The search covers 12 crystals that contain mercury. The goal is an effective electron mass of 0.18 mₑ, within 0.02 mₑ. One by one, candidates get a PBEsol calculation in Quantum ESPRESSO. Earlier calculations supply one number per candidate: its minimum direct gap. The table gives these numbers.

| candidate | structure | minimum direct gap (eV) |
|---|---|---|
| Ga2HgPb2O6 | R-3m | 1.3 |
| Cs2HgTe2 | Pbam | 1.7 |
| Na2HgSiO4 | C222_1 | 1.7 |
| ZnHgPbS3 | P3m1 | 0.7 |
| Mg2HgTe3 | P3m1 | 0.5 |
| Mg3Hg2Se5 | I-4m2 | 0.5 |
| Zn2HgSeS2 | Imm2 | 0.5 |
| Ba2HgO3 | C2/c | 1.3 |
| Mg3Hg2Te5 | I-4m2 | 0.7 |
| Mg3Hg2S5 | I-4m2 | 1.0 |
| Hg2IBr | I4mm | 2.2 |
| Sr2Ga2HgO6 | R-3m | 0.6 |

Earlier results for crystals that contain mercury show a pattern. Those with a larger minimum direct gap mostly have a larger effective electron mass. This guides the choice of the next candidate.

We start with Ba2HgO3. The result is 0.48 mₑ. Too high. Mg2HgTe3 has a smaller minimum direct gap, namely 0.5 eV, so it comes next. It gives 0.06 mₑ. To bring the value up, we need a larger minimum direct gap. ZnHgPbS3 has 0.7 eV and gives 0.15 mₑ. That falls short. Next is Mg3Hg2S5, whose minimum direct gap is larger at 1.0 eV. The calculation yields 0.18 mₑ. That is close enough to 0.18 mₑ. The search among the crystals ends here.